**Finding the strain along [100] under uniaxial stress at which GaInTeS (Pmn2_1) reached a chosen transverse strain**

For GaInTeS (Pmn2_1), we looked for the strain along [100] under uniaxial stress at which the transverse strain was −1.2 %, give or take 0.1 %. We ran PBEsol in GPAW at one setting after another. We could only run calculations at -3, -1.5, +1.5 and +3 %, so we limited the search to these settings.

The first run, at +1.5 %, gave −0.6 %. We were too high at this stage. Since a crystal that is stretched in one direction usually shrinks across it, we moved to +3 %, on the side that should correct this. That run gave −1.2 %. Since this was close enough to the target of −1.2 %, no further runs were needed.